**Target Young's modulus within a set of crystals of four elements**

Using SevenNet with SevenNet-0, the Young's modulus is calculated for candidates from 10 crystals of four elements, one at a time, until one reaches 32.62 GPa within 8.00 GPa.

The candidates and their mean nearest-neighbour distance, as obtained in earlier calculations, are tabulated below.

```
candidate   structure  mean nearest-neighbour distance (Å)
Cd3Br3ClF2       Fmm2                                2.430
Cd4Hg4SeS7         Pm                                2.592
Ca2PdCl2O2     I4/mmm                                2.407
Sr2NbAlO6      P4/mmm                                2.105
KNaTa2O6       P4/mmm                                2.162
ScAlCd4O7    P6_3/mmc                                2.102
Ca2TaAlO6       Fm-3m                                2.069
Zn2SiSnO6          R3                                1.888
GaIn2As2N        Imm2                                2.280
Sn2PbTe2Se       P3m1                                3.131
```

Earlier results for crystals of four elements show that those with a larger mean nearest-neighbour distance mostly have a lower Young's modulus, and this guides the choice of candidates. Starting with Zn2SiSnO6 gives a Young's modulus of 237.76 GPa. Since the result is above the target, Cd4Hg4SeS7 is chosen next for its larger mean nearest-neighbour distance of 2.592 Å. Its result is 35.61 GPa. With this the search is complete after two runs: this is the crystal required.